## Exercise: the biaxial strain in the (010) plane that gives Nb2WMoS8 (Pmm2) a chosen in-plane stress

Find the biaxial strain in the (010) plane at which Nb2WMoS8 (Pmm2) has an in-plane stress of 2.5 GPa, within 0.5 GPa. The runs use PBE+D3(BJ) in the unnamed code. The search is restricted to -2, -1, +1 and +2 %, since no other settings can be run.

We begin at -2 % and obtain -5.4 GPa. So far the result is too low, and more stretching needs more tensile stress. This points to +1 %, which gives 2.5 GPa. Close enough to 2.5 GPa, within the tolerance. Done.